## The formation energy across crystals that contain sulfur and the search for a target value

Which of 11 crystals that contain sulfur has a formation energy of -1.4212 eV/atom, within 0.0400 eV/atom? The formation energy is calculated for one candidate at a time with PBEsol+D3(BJ) in SIESTA 5.4.2. The following table gives the mean atomic mass, which is known for all candidates.

| candidate | structure | mean atomic mass (u) |
|---|---|---|
| Ga2SeS | Cm | 62.6 |
| BiSbS2 | P3m1 | 98.7 |
| SnSeS | Cm | 76.6 |
| Hg5SeS4 | I-4m2 | 121.0 |
| Cd2SeS | P3m1 | 84.0 |
| Na4Mg2SeS3 | Fmm2 | 31.6 |
| Zn4Te2SeS | P-42m | 78.5 |
| Li4SO | P-43m | 12.6 |
| Cd2HgSeS2 | Cm | 94.8 |
| Mg6Cd2SeS7 | Cm | 42.1 |
| SrCdS2O8 | Amm2 | 32.7 |

The choice of the next candidate follows a tendency seen in earlier results for crystals that contain sulfur, where a higher mean atomic mass mostly goes with a higher formation energy.

Starting with Ga2SeS, we obtain a formation energy of -0.6574 eV/atom.

The result lies above the target. Moving to a lower mean atomic mass, we calculate Na4Mg2SeS3 (mean atomic mass 31.6 u) and find -1.2138 eV/atom.

A linear estimate from the last two results places the target near a mean atomic mass of 20.0 u. The closest remaining candidate is Li4SO (12.6 u), which yields -1.4145 eV/atom.

This crystal is therefore the one that was sought, and the search ends after three runs.